The aim is to find, among 13 crystals of three elements, a crystal whose density is 7.34 g/cm³ within 0.40 g/cm³. We use MACE-MPA-0 in MACE 0.3.16 and calculate one candidate at a time.

We already know the mean atomic mass of all candidates. It is listed here.

```
candidate  structure  mean atomic mass (u)
Ti2CN           Pmmm                  30.4
ZrTiCu          I4mm                  67.5
VPt4Mo          C2/m                 154.5
AlIn2N3        P-3m1                  49.8
Zn3PbTe4       Pm-3m                 114.2
NiPd5Sn8          P1                 110.0
Ta2WN3         P-62m                  98.0
NaGaSe2       I4/mcm                  62.7
Ag2PdSn        F-43m                 110.2
Cu3BiS4        I-42m                  66.0
W5Si6Ge4          Cm                  91.9
YCo4Ni          Cmmm                  63.9
CoPtMo6         Pm-3                 103.7
```

Among crystals of three elements, a higher mean atomic mass has in earlier results mostly gone with a higher density, and we use this to pick the next candidate.

The search begins with NiPd5Sn8. Its calculated density is 8.80 g/cm³. Since the value is too high, we move to Ta2WN3, which has a lower mean atomic mass (98.0 u). The result is 14.83 g/cm³. The rule of thumb fails for Ta2WN3, whose result lies further from the target. So the mean atomic mass is only part of the story, and we go on. We need a lower value, so we choose Ti2CN with its lower mean atomic mass of 30.4 u. It gives 5.12 g/cm³. A straight line through the last two points reaches the target at a mean atomic mass near 45.9 u. The best match left is AlIn2N3, with a mean atomic mass of 49.8 u, which gives 7.20 g/cm³. This is the crystal we were after, which ends the search after four runs.